The task is to find the biaxial strain in the (001) plane at which Al2Pt (I4/mmm) has a density of 9.4 g/cm³, within 0.1 g/cm³. Each trial is a PET-OMat-S calculation in UPET 0.3.1. Only the settings -3, -2, -1 and 0 % can be computed. Intermediate values are not available.

We begin at 0 % and obtain 9.0 g/cm³.

It is known that stretching a crystal usually lowers its density. With the present result too low, that points us towards -1 %, and the calculation there gives 9.1 g/cm³.

The direction was correct but the distance too small, so -2 % comes next, giving 9.2 g/cm³.

Not far enough yet, although the direction is right. A run further on, at -3 %, returns 9.4 g/cm³.

This lies within the tolerance, so we are finished after four runs.

The table that follows lists each run in turn, in the order in which it was made.

| strain (%) | density (g/cm³) |
|---|---|
| 0 | 9.0 |
| -1 | 9.1 |
| -2 | 9.2 |
| -3 | 9.4 |